Setting the minimum direct gap of GaAs (zinc blende) through the biaxial strain in the (110) plane

The goal is a minimum direct gap of 1.11 eV for GaAs (zinc blende), within 0.01 eV. We look for the biaxial strain in the (110) plane that gives it. The runs use GLLB-SC in GPAW. All structures had already been relaxed with PBEsol. The values here were calculated on those structures. The catch is that runs exist for -2, -1, 0, +1 and +2 % and for nothing in between.

First try: 0 %. That gives 1.01 eV. That is too low. One run does not tell us which way to go, so we try +2 %. It gives 0.52 eV.

We moved away from the target. Turning around, we run at −1 % and get 1.08 eV. We moved toward the target but stopped short. The next run is at −2 %, further on. That gives 1.11 eV. This meets the target 1.11 eV within the tolerance. No more runs are needed.